Control of Fermi velocity in AlCoAg2 (P3m1) by pressure

We seek the pressure for which the calculated Fermi velocity of AlCoAg2 (P3m1) equals 4.16 ×10⁵ m/s within 0.02 ×10⁵ m/s. All runs use LDA (VWN) in FLEUR. The crystal structures were relaxed beforehand with PBEsol. Calculations are available only at the following settings: 0, 5, 10 and 15 GPa.

The search starts at 0 GPa. The result there is 3.85 ×10⁵ m/s.

An extreme setting was used first, and the value it produced is below the target. Because no setting lies further out, the search proceeds inward to 10 GPa, which gives 4.17 ×10⁵ m/s.

This meets the target of 4.16 ×10⁵ m/s within the tolerance. The search is complete.